The question here is which pressure brings the volume per atom of TiO2 (P6_3/mmc) to 23.7 Å³ within 0.1 Å³. It is answered with PBEsol calculations in VASP 6.6.1. At settings other than 0, 2, 4, 6 and 8 GPa, no runs could be done.

The first run, at 4 GPa, gives 23.3 Å³. Up to this point the value was too low. It is known that pressure lowers the volume per atom, so the search moved to 2 GPa and obtained 23.7 Å³. This is within the tolerance, so the search ended after two runs.